### Determination of the pressure that gives MgGeO3 (R-3) a specified volume per atom

For MgGeO3 (R-3), the pressure is varied until the calculated volume per atom equals 9.624 Å³ within 0.020 Å³. All runs use PBEsol in VASP 6.6.1. Calculations are available only at the following settings: 0, 1.5, 3 and 6 GPa.

An initial run is made at 0 GPa and gives 9.778 Å³. With the result too high, the next setting is chosen on the side indicated by physics: pressure lowers the volume per atom. The run at 1.5 GPa returns 9.697 Å³. A straight line through the last two runs reaches the target at about 2.9 GPa. The nearest available setting is 3 GPa, which gives 9.619 Å³. This meets the tolerance, and the search is complete after three runs.